Using FLEUR with PW91, the effective electron mass is calculated for candidates from 10 crystals of four elements, one at a time, until one reaches 0.450 mₑ within 0.010 mₑ. The crystal structures were relaxed beforehand with r2SCAN, a different method from the one used for the values here.

The minimum direct gap of each candidate is known from earlier calculations and is listed below.

| candidate | structure | minimum direct gap (eV) |
|---|---|---|
| Cs2AgSbCl6 | Fm-3m | 2.34 |
| RbKMg2F6 | Fm-3m | 7.41 |
| La2ScAlO6 | I4/m | 3.57 |
| Zn4TeSe2S | P3m1 | 0.37 |
| BaHfSO2 | P4/mmm | 2.44 |
| RbKCa2F6 | Fm-3m | 6.49 |
| ZrTiSn2O6 | Fm-3m | 1.82 |
| MgSnTeSe | P3m1 | 0.53 |
| MgPbTeSe | P3m1 | 1.91 |
| RbKCd2F6 | Fm-3m | 3.17 |

The choice is guided by earlier results for crystals of four elements, in which a larger minimum direct gap usually accompanies a larger effective electron mass.

The search starts with MgPbTeSe, which gives 0.381 mₑ. The result lies below the target. The next choice, RbKCd2F6, has a larger minimum direct gap of 3.17 eV and gives 0.444 mₑ. This is the crystal that was sought, and the search ends here.